**Minimum direct gap screening across crystals of space group Cm**

Target: minimum direct gap equal to 0.88 eV within 0.05 eV, among 13 crystals of space group Cm. Method PBE, code GPAW 26.7.0, one candidate per run. Structures were not relaxed at this level but taken from a rev-vdW-DF2 relaxation. For guidance, the known mean atomic mass of every candidate is listed below.

| candidate | mean atomic mass (u) |
|---|---|
| CdSn3O4 | 66.57 |
| PtSn2Se5S | 95.49 |
| Mo4Te7S | 109.09 |
| WMo3O12 | 41.48 |
| Al3InB2N6 | 25.12 |
| ZnSn7Se8 | 95.51 |
| W4Te7S | 138.38 |
| Sn2BiSb3Te8 | 130.89 |
| GeSn3O4 | 61.59 |
| ZnSn7O8 | 64.02 |
| ZnSn3O4 | 60.69 |
| Mo2SeS3 | 61.18 |
| YAl3B2N6 | 22.96 |

In crystals of space group Cm, the mean atomic mass and minimum direct gap have mostly moved in opposite directions in earlier results: a higher mean atomic mass, a smaller minimum direct gap. That is used to pick the next candidate. The first run, for ZnSn3O4, gives 1.29 eV. Above target, so the next candidate has a higher mean atomic mass: PtSn2Se5S at 95.49 u. It gives 0.87 eV. This crystal meets the target within the tolerance. Total: two runs.